### Memo: which of the point defects in crystals that contain germanium meets the wanted maximum gap near the Fermi level

I want to find which of the 12 point defects in crystals that contain germanium reaches a maximum gap near the Fermi level of 3.081 eV, within 0.200 eV. To answer this I calculate one candidate at a time with PBEsol in VASP. From earlier calculations I already have the distance to the site's neighbours of every candidate. They are listed here.

\begin{tabular}{lrrr}
\hline
candidate & crystal structure & defect & mean distance to neighbours (Å) \\
\hline
Si2GeN4 & Cc & In-doped, cell of 28 atoms & 2.056 \\
Ga2In2GeO8 & Cm & Al-doped, cell of 26 atoms & 1.948 \\
HfGeO4 & I4\_1/a & Al-doped, cell of 24 atoms & 1.802 \\
Si3Ge2SnN8 & C2 & Ga-doped, cell of 28 atoms & 1.908 \\
Si2GeO6 & C2 & In-doped, cell of 36 atoms & 2.011 \\
Ge3Sn3N8 & P-6 & Bi-doped, cell of 28 atoms & 2.177 \\
Si2GeC & I-42d & P-doped, cell of 32 atoms & 2.326 \\
SiGeSnN4 & I2\_12\_12\_1 & Ce-doped, cell of 28 atoms & 2.210 \\
Mg2GeO4 & spinel & Ga-doped, cell of 56 atoms & 1.872 \\
Zr3GeO8 & I-42m & V-doped, cell of 24 atoms & 2.108 \\
Si2Ge3SnN8 & R3m & Sb-doped, cell of 28 atoms & 2.107 \\
SiGeSn2O8 & Cmmm & Al-doped, cell of 24 atoms & 1.929 \\
\hline
\end{tabular}

Earlier results for point defects in crystals that contain germanium show that those with a larger distance to the site's neighbours mostly have a smaller maximum gap near the Fermi level. This relation guides the choice among the candidates.

I began with V-doped Zr3GeO8. Its maximum gap near the Fermi level comes out as 1.125 eV.

The value lies below the target, which points to a smaller distance to the site's neighbours. The next candidate is Ga-doped Mg2GeO4, with 1.872 Å, and it yields 3.200 eV.

The result meets the target value 3.081 eV, so this is the crystal I was looking for.